### The maximum gap near the Fermi level of point defects in crystals that contain aluminium: a search for a wanted value

Among 12 point defects in crystals that contain aluminium, we look for one whose maximum gap near the Fermi level is 0.5 eV, to within 0.1 eV. Each candidate is calculated separately with PBEsol, using VASP 6.6.1. The following table gives the distance to the site's neighbours for each candidate, as obtained in earlier calculations.

| candidate | crystal structure | defect | mean distance to neighbours (Å) |
|---|---|---|---|
| TaNb3Al4O16 | Immm | Sc-doped, cell of 24 atoms | 2.09 |
| AlGa2Sb3 | I-4m2 | Si-doped, −1% biaxial strain in the (001) plane, cell of 30 atoms | 2.62 |
| Al2CdSe4 | I4_1/amd | Hg-doped, cell of 28 atoms | 2.61 |
| ScAlGaN3 | I4mm | Sn-doped, −2% biaxial strain in the (001) plane, cell of 30 atoms | 2.18 |
| AlN | zinc blende | C-doped, cell of 32 atoms | 1.95 |
| GaAl3N4 | P3m1 | Si-doped, cell of 32 atoms | 1.77 |
| AlInAsP | Pmm2 | 12.5% Pb | 2.72 |
| Ga3AlN4 | P3m1 | O-doped, cell of 32 atoms | 2.01 |
| AlInO3 | R32 | N-doped, cell of 40 atoms | 2.05 |
| AlGa3O6 | R3 | 8.33% Sn | 2.11 |
| Al2SbAs | P-4m2 | Cd-doped, cell of 32 atoms | 2.68 |
| Al2InP3 | Cm | Sn-doped, cell of 36 atoms | 2.57 |

Among point defects in crystals that contain aluminium, a larger distance to the site's neighbours has mostly gone together with a smaller maximum gap near the Fermi level in earlier results. This helps us decide which candidate to try next.

The first candidate is C-doped AlN, and its maximum gap near the Fermi level comes out as 2.4 eV. The result is above the target. We therefore choose a candidate with a larger distance to the site's neighbours, namely Hg-doped Al2CdSe4 at 2.61 Å, and obtain 1.1 eV. This is too high, so we turn to a crystal with a larger distance to the site's neighbours: AlInAsP with 12.5% Pb, whose distance to the site's neighbours is 2.72 Å. It gives 0.4 eV. This is close enough to the target, so we have found the crystal in question.